At which strain along [001] under uniaxial stress does the volume per atom of TiO2 (Pbcn) reach 10.600 Å³, within 0.004 Å³? Calculations with MACE-MPA-0 in MACE answer the question. Calculations are available only at -0.8, 0, +0.8 and +1.6 %.

The first run, at 0 %, gives 10.571 Å³. The value found up to this point is too low. Stretching a crystal usually gives it more volume, so the search moves to +1.6 %, where the result is 10.630 Å³. On a straight line through the last two runs, the target falls at roughly +0.79 %. The next run is therefore at +0.8 %, which gives 10.601 Å³. The target is reached within the tolerance, and the search finishes here.